The question addressed by these PBEsol calculations in the unnamed code is at which biaxial strain in its plane the ionisation energy of CdBr2 (single layer) equals 7.13 eV, within a tolerance of 0.01 eV. Only the settings -0.75, 0, +0.75 and +1.5 % were available for the runs.

A first calculation at +0.75 % returns 7.22 eV. The result exceeds the target, and one run is not enough to tell which way to go. At -0.75 %, the second run yields 7.13 eV. Since this falls within the tolerance, the search is finished.